Here's a search for the pressure at which KOs2S6 (Fd-3m) has a volume per atom of 23.0 Å³ (tolerance 0.2 Å³). All runs are PBE, done in Quantum ESPRESSO 7.5. Runs are limited to 0, 2, 4 and 8 GPa, and no other settings are available.

I started at 0 GPa and got 24.1 Å³. The current value is too high, and pressure lowers the volume per atom. That makes 4 GPa the sensible next step. It gave 22.2 Å³. The linear estimate from the last two runs is about 2.3 GPa. I used the nearest available setting, 2 GPa, and got 23.1 Å³. That's within the tolerance, so the search is done.